Lattice parameter c of Cu2Ge (P4/nmm) as a function of share of Ge replaced by Si

Target: a lattice parameter c of 5.906 Å (within 0.006 Å) for Cu2Ge (P4/nmm). The share of Ge replaced by Si is varied and each setting is calculated with r2SCAN in VASP 6.6.1. The entries for this crystal cover 0, 25, 50, 75 and 100 % and no other settings.

Starting at 100 %, the run gives 5.818 Å. Because the first run, at the end of the range, gave too low a value, all remaining candidates lie on one side. The next is 75 %, with a result of 5.848 Å. Drawing a straight line through the last two runs puts the target near 27 %. The closest available setting is 25 %, which gives 5.907 Å. This satisfies the tolerance. No more settings are tried.

The table below gives every run in the order it was made.

| share replaced (%) | c (Å) |
|---|---|
| 100 | 5.818 |
| 75 | 5.848 |
| 25 | 5.907 |